Which of 10 crystals of space group P-3m1 has a density of states near the Fermi level of 0.62 states/eV per atom, within 0.02 states/eV per atom? The density of states near the Fermi level is calculated with r2SCAN in VASP, one candidate at a time. All structures were first relaxed with rVV10. Only then were the listed properties calculated, with a different method. The following table gives the known mean atomic mass of every candidate.

| candidate | mean atomic mass (u) |
|---|---|
| V2Ge2Te5 | 98.3 |
| NbSe2 | 83.6 |
| TiSe2 | 68.6 |
| Ga2Ge2Te5 | 102.5 |
| B2SbN | 39.3 |
| VSe2 | 69.6 |
| B2AsN | 27.6 |
| B2PN | 16.7 |
| AlInAs2 | 72.9 |
| CrSe2 | 70.0 |

Earlier data on crystals of space group P-3m1 show a tendency that helps here. Those with a higher mean atomic mass mostly also have a higher density of states near the Fermi level, and the next candidate is chosen accordingly. First calculated is B2SbN, and the result is 0.21 states/eV per atom. Since the result lies below the target, we turn to a crystal with a higher mean atomic mass. This is V2Ge2Te5, at 98.3 u, and it gives 0.66 states/eV per atom. The value is too high. A lower mean atomic mass should help, so NbSe2 (83.6 u) is next. Its result is 0.62 states/eV per atom. The search ends with this crystal, after three runs.